Search among crystals of space group Imm2 that contain platinum for a wanted volume per atom

Among 9 crystals of space group Imm2 that contain platinum, we looked for a crystal with a volume per atom of 12.040 Å³, within 0.500 Å³. Each candidate was calculated separately with PBEsol in VASP.

The known mean atomic mass of each candidate is given below.

| candidate | mean atomic mass (u) |
|---|---|
| PtReTe2S2 | 116.77 |
| Lu3NiPt2Bi3 | 177.86 |
| LaSmPt2Rh2 | 147.54 |
| Lu3PdPt2Bi3 | 183.16 |
| NiPt | 126.89 |
| Fe3PtB4 | 50.73 |
| PdPtW | 161.78 |
| TiNiPt | 100.55 |
| Al2CoPt2 | 100.61 |

Earlier results for crystals of space group Imm2 that contain platinum showed that those with a higher mean atomic mass mostly had a larger volume per atom, and this guided the choice of candidates.

Lu3NiPt2Bi3 was taken first, and its volume per atom came out at 22.770 Å³.

With the result too high, we chose Al2CoPt2, whose mean atomic mass of 100.61 u was lower. Its calculation gave 13.605 Å³.

From the last two results, a linear estimate pointed to a mean atomic mass of about 87.42 u. Among the remaining candidates, TiNiPt was closest, with 100.55 u, and its result was 13.480 Å³.

The result was above the target, and we moved to a lower mean atomic mass with Fe3PtB4 (50.73 u), which gave 8.497 Å³.

At this point the search was ended. The results gathered over four runs and the rule behind the search indicated a mean atomic mass between 50.73 u and 100.55 u for the wanted crystal, but no candidate that had not yet been tried lay there. The closest value recorded was 13.480 Å³, found for TiNiPt.